Among 11 films that contain tin, a crystal with an ionisation energy of 7.93 eV, within 0.08 eV, is sought. Calculations with LDA in VASP 6.6.1 are carried out for one candidate after another. For each candidate, the mean nearest-neighbour distance had already been calculated. These values are collected in the table below.

| candidate | crystal structure | film | mean nearest-neighbour distance (Å) |
|---|---|---|---|
| SnPbTe2(11-20) | R-3m | 8.9 Å | 2.96 |
| BaSnPbO4(001) | – | 13 Å, Pb at the surface | 2.21 |
| Sr2TiSnO6(100) | I4/m | 8.3 Å | 2.02 |
| GeSn2C(11-20) | R3m | 5.8 Å | 2.17 |
| NaSnP(11-20) | P6_3mc | 7.7 Å | 2.62 |
| SnPbSe2(110) | – | 9 Å, Sn at the surface | 2.81 |
| SnSiO4(100) | P-42_1m | 8.9 Å | 1.79 |
| SnSeS(110) | I4_1md | 10.6 Å | 2.56 |
| CdSnO3(0001) | – | 15 Å, Cd at the surface | 2.07 |
| HfSnS3(010) | Pnma | 5.5 Å | 2.44 |
| ZrSnS4(110) | Imma | 7.6 Å | 2.43 |

The choice was guided by earlier results for films that contain tin, in which the ionisation energy is mostly lower where the mean nearest-neighbour distance is larger.

The search begins with ZrSnS4(110), which gives 6.32 eV.

Since the value is too low, a candidate with a smaller mean nearest-neighbour distance is chosen. Sr2TiSnO6(100) (2.02 Å) gives 6.53 eV.

With the result too low, SnSiO4(100) is taken next, as its mean nearest-neighbour distance of 1.79 Å is smaller. It gives 7.92 eV.

The target 7.93 eV is thereby met, so this crystal was taken as the one looked for.